For CoPdO2 (R-3m) I look for the share of Co replaced by Cu that brings the density to 7.42 g/cm³ within 0.02 g/cm³. The runs are CHGNet 0.3.0 calculations done in the chgnet package. The available settings are limited to 0, 25, 50, 75 and 100 %. No other settings can be run.

I start at 75 % and obtain 7.33 g/cm³. That is too low, and one run does not show which way to go, so I make a second run at 100 %. It gives 7.23 g/cm³.

A linear estimate from the last two runs puts the target near 52 %. I run at 50 %, the closest available setting, and get 7.43 g/cm³. This is within the tolerance, so I stop here.